We seek the biaxial strain in its plane at which MoTeO6 (single layer) has a film height of 6.25 Å (tolerance 0.01 Å). The film height is calculated with PBEsol, using GPAW 26.7.0. Only 0, +1.5, +3 and +4.5 % may be used as settings for the runs.

Starting at 0 %, the calculation gives 6.34 Å. The first run, at the outermost setting, gave a value that is too high. With that, the search can only move in one direction. Next comes +3 %, with a result of 6.17 Å. A straight line through the two latest results meets the target near +1.6 %, so the next run is at +1.5 %: 6.25 Å. This is within the tolerance of the target, so the search ends here.